Tuning the mean nearest-neighbour distance of GaBP2 (P3m1) by biaxial strain in the (0001) plane

The aim here is to find the biaxial strain in the (0001) plane at which the mean nearest-neighbour distance of GaBP2 (P3m1) reaches 2.1148 Å, within 0.0010 Å. The calculations use PET-OMat-S in UPET. Calculations were possible only at 0, +1.2, +2.4 and +3.6 %.

We start at 0 %, which gives 2.0878 Å. The value so far is too low. Since stretching a crystal usually moves its atoms apart, the next setting should lie on the side that corrects this, so we try +2.4 %, which gives 2.1054 Å.

The straight line through the last two points meets the target at roughly +3.7 %. At +3.6 %, the closest available setting, the result is 2.1145 Å. The result is within the tolerance, so the search is complete after three runs in total.